# Control of the band gap of Pt4SeS7 (single layer) through the biaxial strain in its plane

To find the biaxial strain in its plane that gives Pt4SeS7 (single layer) a band gap of 1.74 eV within 0.01 eV, I ran a series of PBE calculations with PySCF. Before these calculations, I relaxed the crystal structures with r2SCAN. Only a fixed set of settings could be run, namely 0, +0.5, +1 and +2 %.

The starting point was +2 %, where the value came out as 1.62 eV. Since the first result, taken at the outermost setting, was too low, only one direction was left to explore. The next run used +1 % and returned 1.69 eV. The last two runs, joined by a straight line, point to about +0.29 %. I therefore calculated at +0.5 % and obtained 1.72 eV. A straight line through the last two runs reaches the target at about +0.17 %. The nearest available setting is 0 %, and it gave 1.74 eV. This falls within the tolerance, and the search was complete.